# Searching crystals with the rock-salt structure for a wanted volume per atom

Here we ask which of 15 crystals with the rock-salt structure comes within 1.000 Å³ of a volume per atom of 31.247 Å³. Calculations with PBEsol+SOC in the unnamed code are run for one candidate after another. The table below lists the mean atomic mass of each candidate, which is already known.

```
candidate,mean atomic mass (u)
SrO,51.81
ZrN,52.62
InTe,121.21
KBr,59.50
NaI,74.95
GeSe,75.80
BaTe,132.47
ZrC,51.62
CaSe,59.52
TlBr,142.14
YTe,108.25
SnTe,123.16
MgSe,51.64
RbBr,82.69
AgBr,93.89
```

We can use what earlier results tell us about crystals with the rock-salt structure. In these, the ones with a higher mean atomic mass mostly also have a larger volume per atom, and this steers the search. Our first calculation is for BaTe, with a result of 41.831 Å³. The value lies above the target, so we turn to YTe, whose mean atomic mass of 108.25 u is lower. It comes out at 28.094 Å³. From a straight line through the previous two results, the target should sit at a mean atomic mass near 113.81 u. The best match left is InTe, whose mean atomic mass is 121.21 u, and it gives 29.218 Å³. We are too low, which points to a crystal with a higher mean atomic mass. With 123.16 u, SnTe fits, and it gives 31.085 Å³. This is the crystal that meets the target, found after four runs.